Here 9 crystals that contain nickel are screened for a Fermi velocity of 5.353 ×10⁵ m/s, with a tolerance of 0.100 ×10⁵ m/s, by calculating one candidate after the other with RPBE in GPAW 26.7.0. Before these calculations, all structures had been relaxed with PBEsol. For all candidates the mean atomic mass is known in advance, as shown in the following table.

```
candidate         mean atomic mass (u)
FeCoNiPd (Pmmm)                   70.0
NiSnS2 (P-3m1)                    60.4
NiPbS2 (P-3m1)                    82.5
AlNi (R-3m)                       42.8
NiSi (Pmmn)                       43.4
MnCoNiPd (Pmm2)                   69.7
Al2NiRu (P4/mmm)                  53.4
FeNiPdPt (Pmmm)                  104.0
NiPtS2 (P-3m1)                    79.5
```

The choice of candidates is guided by earlier results for crystals that contain nickel, in which a higher mean atomic mass has mostly gone together with a lower Fermi velocity.

The search begins with NiPbS2, for which the Fermi velocity is 4.436 ×10⁵ m/s. That is too low, so the next candidate should have a mean atomic mass that is lower: MnCoNiPd, with 69.7 u. It gives 2.978 ×10⁵ m/s. This is a step away from the target for MnCoNiPd, which the rule of thumb did not predict, so the mean atomic mass is not the whole story. The search continues with the remaining candidates. Being too low, this calls for a candidate with a mean atomic mass that is lower. AlNi, at 42.8 u, gives 6.357 ×10⁵ m/s. Drawing a straight line through the two most recent results suggests a mean atomic mass near 50.8 u, so the next candidate is Al2NiRu, with 53.4 u, which yields 5.306 ×10⁵ m/s. So Al2NiRu is the answer, giving 5.306 ×10⁵ m/s, and the search needed four runs.